**A target net spin moment per atom among crystals that contain cobalt**

We seek a crystal among 11 crystals that contain cobalt with a net spin moment per atom of 0.237 μB, within 0.040 μB. The net spin moment per atom is computed for one candidate at a time. The calculations use PBEsol in VASP. The density of states near the Fermi level of every candidate is known from earlier calculations. It is shown below.

| candidate | DOS within 0.2 eV of the Fermi level (states/eV per atom) |
|---|---|
| AlCo2Cu (P4/mmm) | 1.229 |
| Sr2CoAg (P4/mmm) | 1.181 |
| Co2Ru (I4/mcm) | 1.264 |
| Co3Pd2PtSi3 (Amm2) | 0.870 |
| CoGe2 (CdI2 type) | 0.651 |
| Co2NiRu3 (Cmmm) | 1.245 |
| MnFeCoSn (F-43m) | 0.803 |
| FeCo8Ni (P3m1) | 0.952 |
| BaCo2AsP (I4mm) | 0.871 |
| CaCoNiSb2 (I-4m2) | 0.817 |
| CaCoAgAs2 (I-4m2) | 0.742 |

For crystals that contain cobalt, densities of states near the Fermi level and net spin moments per atom mostly rise together in earlier results. So a higher density of states near the Fermi level points to a larger net spin moment per atom. The choice follows this rule.

We start with BaCo2AsP. The result is 0.113 μB. The result lies below the target. So we move to a higher density of states near the Fermi level. Sr2CoAg, with 1.181 states/eV per atom, gives 0.167 μB. The value falls short of the target. We pick a higher density of states near the Fermi level. AlCo2Cu has 1.229 states/eV per atom and yields 0.305 μB. The search is complete, with no crystal found. The bounds on the density of states near the Fermi level are 1.181 states/eV per atom and 1.229 states/eV per atom. They come from the results so far together with the guiding rule. Every untried candidate lies outside them. The closest result belongs to AlCo2Cu, at 0.305 μB.